At what pressure does the band gap of WSnO5 (Cm) come to 2.517 eV, within 0.004 eV? The runs below, done with r2SCAN in VASP, answer this. Keep in mind that we can run it at 0, 2.5, 5 and 10 GPa, and at no other setting.

At 5 GPa, the first calculation gave 2.490 eV.

This is below the target, but a single run doesn't show which way to move. A second run at 2.5 GPa gave 2.519 eV.

This result is close enough to 2.517 eV, so no further runs are needed. The search took two runs in total.

Interpolating between the runs, exactly 2.517 eV would be reached at about 2.67 GPa.